Among 14 crystals of space group P-3m1, we look for one whose formation energy comes to -0.217 eV/atom, allowing 0.050 eV/atom either way. We calculate the formation energy with PBE+D3(BJ) in GPAW, one crystal at a time.

For each candidate, the mean nearest-neighbour distance is already known from earlier calculations. The table that follows lists them.

| candidate | mean nearest-neighbour distance (Å) |
|---|---|
| Sn3Te2Se4 | 2.809 |
| Ga4SeS3 | 2.387 |
| TaSn2Te6 | 2.906 |
| NbSeS | 2.504 |
| Al3Cu | 2.640 |
| ZrV2H2O6 | 1.705 |
| TiSnS4 | 2.497 |
| TiSb2H2O6 | 1.811 |
| TaSn2S6 | 2.537 |
| Mo2SeS3 | 2.422 |
| B2TeS2 | 2.048 |
| VSnSe2S2 | 2.534 |
| TiTaSe4 | 2.577 |
| PtSeS | 2.452 |

Earlier results for crystals of space group P-3m1 show that those with a larger mean nearest-neighbour distance mostly have a higher formation energy as well. We can use this to guide our choice among the candidates.

We begin the search with ZrV2H2O6. The result is -1.954 eV/atom.

Too low. So the next pick has a larger mean nearest-neighbour distance. TaSn2Te6, with 2.906 Å, gives -0.133 eV/atom.

From a straight line through the two most recent results, we aim for a mean nearest-neighbour distance of about 2.851 Å. The nearest candidate left is Sn3Te2Se4, at 2.809 Å, and the calculation gives -0.273 eV/atom.

Here the search stops without a result. If we follow the rule that guided it and look at the values gathered so far, the mean nearest-neighbour distance we are after should be between 2.809 Å and 2.906 Å. No untried candidate sits inside those bounds. Of all the crystals we computed in three runs, Sn3Te2Se4 came closest, with a value of -0.273 eV/atom.